### Selecting from silicon vacancies by defect formation energy

Task: among 10 silicon vacancies, find one whose defect formation energy is 3.7 eV, within 0.2 eV. Candidates are computed one after another. We use r2SCAN in the unnamed code. Each candidate's outward shift of the neighbours was calculated before. The values are listed here.

| candidate | crystal structure | defect | mean outward shift of neighbours (Å) |
|---|---|---|---|
| Si2Te | – | Si vacancy (next to 4 Si), sheet, cell of 23 atoms | -0.4 |
| Si2SnC3 | Cm | Si vacancy (site 1 of 4), cell of 23 atoms | 0.4 |
| Si6GeSnC6 | R3m | Si vacancy (site 3 of 6), cell of 41 atoms | 0.4 |
| SiGe | C2/c | Si vacancy, cell of 31 atoms | -0.4 |
| SiO2 | P4_2/mnm | Si vacancy, cell of 23 atoms | 0.1 |
| Ti2NiPtSi2 | Pmn2_1 | Si vacancy (next to 3 Ni, 1 Pt and 5 Ti), cell of 23 atoms | -0.1 |
| La2CuIr4Si3 | P-4m2 | Si vacancy (5-fold site), cell of 29 atoms | 0.1 |
| W2MoSi6 | C2/m | Si vacancy (next to 2 Mo, 5 Si and 3 W), cell of 26 atoms | 0.0 |
| TiTaSi4 | Amm2 | Si vacancy (site 2 of 4), cell of 29 atoms | -0.1 |
| Si5C | I-4m2 | Si vacancy (site 2 of 3), cell of 53 atoms | -0.3 |

For silicon vacancies, outward shifts of the neighbours and defect formation energies mostly rise together in earlier results. So a larger outward shift of the neighbours points to a higher defect formation energy. The choice follows this rule. The search begins with the Si vacancy in SiGe. It gives 2.0 eV. Too low. The next candidate needs a larger outward shift of the neighbours. We take the Si vacancy in Si5C, at -0.3 Å. The result is 1.3 eV. The Si vacancy in Si5C breaks the rule of thumb. Its result moved away from the target. The outward shift of the neighbours does not settle the matter alone. We keep searching. Since the result was too low, we chose the Si vacancy in Ti2NiPtSi2, with a larger outward shift of the neighbours of -0.1 Å. It gave 3.8 eV. That is the crystal we wanted. The search took three runs.